Which crystal, of 10 crystals that contain tellurium, reaches a shear modulus of 12.8 GPa, within 0.7 GPa? Candidates are calculated singly with PBEsol+D3 in SIESTA 5.4.2.

Earlier calculations give the formation energy of each candidate:

| candidate | formation energy (eV/atom) |
|---|---|
| InBiTeSe2 (R3m) | -0.381 |
| Zn3Te2S (I-4m2) | -0.403 |
| AsPTe3 (P2/m) | 0.058 |
| Ga2TeSe (P3m1) | -0.428 |
| MgHgTeSe (Pmm2) | -0.558 |
| Mg4TeSe3 (P-43m) | -1.114 |
| Cd4TeS3 (P3m1) | -0.588 |
| In2TeSe (P6_3mc) | -0.379 |
| Zn3Te2Se (P3m1) | -0.299 |
| As2Te2Se (R-3m) | -0.080 |

For crystals that contain tellurium, earlier results link a higher formation energy to a higher shear modulus in most cases, which helps pick the next candidate.

First: Ga2TeSe. Result: 18.6 GPa.

The last result is too high. A lower formation energy points to Cd4TeS3 (-0.588 eV/atom), which gives 12.9 GPa.

That matches 12.8 GPa within the tolerance. The search stops after two runs.